## Reaching a target minimum direct gap in GaSe (R3m) by adjusting the strain along [1-100] under uniaxial stress

We want to find the strain along [1-100] under uniaxial stress at which GaSe (R3m) has a minimum direct gap of 1.023 eV, give or take 0.020 eV. To find it, we run SOGGA calculations in VASP. The crystal structures had been relaxed beforehand with HSE06+D3. The available settings are limited to -2, -1, 0, +1 and +2 %.

The first run, at 0 %, gives 0.938 eV. Since the value is too low and one run shows no direction, we add a run at -2 %. It comes out at 1.107 eV.

A linear estimate from the last two runs points to about -1.0 %. The nearest setting we can use is -1 %, and it gives 1.016 eV. That is within the tolerance, so the search ends here.